Tuning the mean nearest-neighbour distance of MgZn2O3 (P-3m1) by varying the biaxial strain in the (0001) plane

The question is at which biaxial strain in the (0001) plane the mean nearest-neighbour distance of MgZn2O3 (P-3m1) reaches 2.148 Å, within 0.002 Å. I answered it with PBEsol calculations in VASP 6.6.1. We can run the calculations at 0, +1.5, +3 and +4.5 % and at no other setting.

At 0 %, the first calculation gives 2.119 Å.
So far the value is too low. The next setting follows from the fact that stretching a crystal usually moves its atoms apart, which points to +3 %. Its result is 2.148 Å.
The value is acceptably close to 2.148 Å, so no further runs are needed.